Selection of a crystal with a given net spin moment per atom from a set of films with (001) faces

The task is to identify which of 9 films with (001) faces has a net spin moment per atom of 1.7 μB within 0.1 μB. Candidates are calculated one after another with AM05, using SIESTA. All calculations were performed on structures previously relaxed with PBE.

For each candidate, the density of states near the Fermi level has been obtained in earlier calculations. These values are collected in the table below.

\begin{tabular}{lrrr}
\hline
candidate & crystal structure & film & DOS within 0.2 eV of the Fermi level (states/eV per atom) \\
\hline
Fe2CoNi2(001) & – & 13 Å, Co at the surface & 1.032 \\
Fe3Ni2Sb10(001) & – & 8 Å, Ni at the surface & 0.922 \\
Ti4Si3Sn(001) & – & 10 Å, Sn at the surface & 0.623 \\
FeSb2(001) & – & 8 Å, Fe at the surface & 1.032 \\
Ti4AlSi3(001) & – & 10 Å, Al at the surface & 0.825 \\
Al6Co2Cu4Pt3(001) & – & 13 Å, Co at the surface & 0.662 \\
Fe4Co(001) & I4/mmm & 21.4 Å & 0.875 \\
Fe2Ni3(001) & – & 13 Å, Ni at the surface & 0.999 \\
Fe2Ni2Pd(001) & – & 13 Å, Pd at the surface & 0.947 \\
\hline
\end{tabular}

Candidates were chosen with reference to earlier results for films with (001) faces, which show that a higher density of states near the Fermi level mostly goes with a larger net spin moment per atom. Starting with Ti4AlSi3(001), a value of 0.1 μB is obtained. As the value falls short of the target, a candidate with a higher density of states near the Fermi level is chosen, namely Fe2CoNi2(001) (1.032 states/eV per atom), which yields 1.7 μB. This is within the tolerance of the target, 1.7 μB, and this crystal is therefore identified as the one sought. The search ended after two runs.